Which volume per atom gives K2S (antifluorite) a pressure of -0.3 GPa, within 0.1 GPa? This is found by calculation, with revPBE+D4 in the unnamed plane-wave code. No setting other than 33.797, 33.835, 34.501, 35.206, 35.91 and 36.614 Å³ can be run.

A first run is made at 36.614 Å³. It gives -0.6 GPa. The value so far is too low. Since a smaller volume means a higher pressure, the next setting is 34.501 Å³, on the side this points to. It gives 0.4 GPa. The last two runs, joined by a straight line, point to about 35.980 Å³. The run is made at 35.91 Å³, the nearest setting, and gives -0.3 GPa. The run at 35.91 Å³ gives -0.3 GPa, which meets the target of -0.3 GPa.